This exercise finds the strain along [110] under uniaxial stress giving SiC (zinc blende) a band gap of 1.16 eV, within 0.01 eV. All runs are PBEsol calculations in VASP. Only the settings 0, +0.8, +1.6 and +2.4 % are available for runs.

The search begins at 0 %, with a result of 1.23 eV. The first result, taken at an end of the range, was too high. This leaves only one direction open. Running with +1.6 % gives 1.08 eV.

A straight line through the last two points hits the target at about +0.75 %. At +0.8 %, the closest available, we obtain 1.16 eV. The value is close enough to the target, so the search ends after three runs.